The task is to find the biaxial strain in the (001) plane that brings the minimum direct gap of Bi2SeO2 (I4/mmm) to 1.454 eV, within 0.020 eV. Calculations with PBEsol in SIESTA answer it. We restrict the search to -1.6, -0.8, 0, +0.8 and +1.6 %, since the setup allows runs at these settings only.

The first run, at 0 %, gives 1.334 eV. Too low so far. To learn which way to go, we add a run at -1.6 %, which gives 1.560 eV. A straight line through the last two runs reaches the target at about -0.85 %. The nearest available setting is -0.8 %, and it gives 1.446 eV. The result matches 1.454 eV within the tolerance, and the search stops after three runs.